The aim of this part of the work was to locate the pressure for which the maximum zone-centre phonon frequency without LO shift of GeC (wurtzite) equals 778.9 cm⁻¹ within a tolerance of 1.0 cm⁻¹. The calculations were carried out with PBEsol in GPAW 26.7.0. Since runs are possible only at 0, 1.5, 3 and 4.5 GPa, the answer is restricted to these values.

An initial calculation at 0 GPa yields 762.9 cm⁻¹.

With the first run at the edge of the range giving too low a value, the search could continue in one direction only, and the run at 3 GPa then gave 778.6 cm⁻¹.

This value lies within the tolerance, so the search was complete after two runs.